The question is at which strain along [001] under uniaxial stress the uniaxial stress of NdS (rock salt) reaches 1.73 GPa, within 0.50 GPa. I answered it with SCAN calculations in VASP. Only -2.4, -1.2, +1.2 and +2.4 % are available as settings for the runs.

A first calculation at −1.2 % returns −2.67 GPa.

So far the value is too low. The next setting follows from the fact that more stretching needs more tensile stress, which points to +1.2 %. Its result is 2.04 GPa. This is close enough to 1.73 GPa, and the search ends after two runs.